# Setting the biaxial strain in the (001) plane to match a wanted effective hole mass for Si3GeO8 (Cmmm)

At what biaxial strain in the (001) plane does Si3GeO8 (Cmmm) reach an effective hole mass of 1.343 mₑ, to within 0.005 mₑ? To find out, we run PBEsol calculations in VASP at several settings. You can choose from 0, +0.8, +1.6 and +2.4 %. Other settings cannot be run.

To begin, we calculate at 0 %. The result is 1.242 mₑ. With the first run at the end of the range already too low, every remaining candidate lies on one side. The workflow picks +1.6 % and obtains 1.305 mₑ. The last two results, joined by a straight line, point to about +2.57 %. Running at the nearest available setting, +2.4 %, gives 1.341 mₑ. Since the value is within the tolerance, the workflow stops at this point.